Matching the minimum direct gap to a target across crystals that contain selenium

Among 11 crystals that contain selenium, which reaches a minimum direct gap of 1.34 eV to within 0.03 eV? GPAW calculations with r2SCAN, one candidate at a time, will tell.

Earlier calculations give the following formation energies for the candidates.

```
candidate            formation energy (eV/atom)
Cd4Hg2SeS5 (P3m1)                         -0.63
Zn2CdSe3 (P6_3mc)                         -0.79
LiGa2CuSe4 (I-4)                          -0.81
Cd5Te3Se2 (Cm)                            -0.63
Mg2Cd6Se5S3 (Cm)                          -0.96
Zn3Se2S (I-4m2)                           -0.90
LiIn3As2Se2 (P-4m2)                       -0.72
Cd4Te2SeS (Pmm2)                          -0.65
CdCu2SiTe3Se (Cm)                         -0.29
Cd3HgSe2S2 (Pmm2)                         -0.65
CdSnSeS (R3m)                             -0.53
```

Earlier results for crystals that contain selenium show that those with a higher formation energy mostly have a smaller minimum direct gap. This guides the choice of candidates.

We start with LiIn3As2Se2 and obtain 0.78 eV. Below the target. Next is Mg2Cd6Se5S3, whose formation energy is lower at -0.96 eV/atom, with a result of 1.47 eV. A straight line through the last two results puts the target at a formation energy of about -0.91 eV/atom. Nearest among the rest is Zn3Se2S (-0.90 eV/atom), which gives 2.10 eV. Zn3Se2S gives a result further from the target than its formation energy would suggest. The formation energy is not all that counts, and the search goes on. Since that is too high, Zn2CdSe3, with a higher formation energy of -0.79 eV/atom, is next. Result: 1.34 eV. The crystal fits the target 1.34 eV. The search is finished.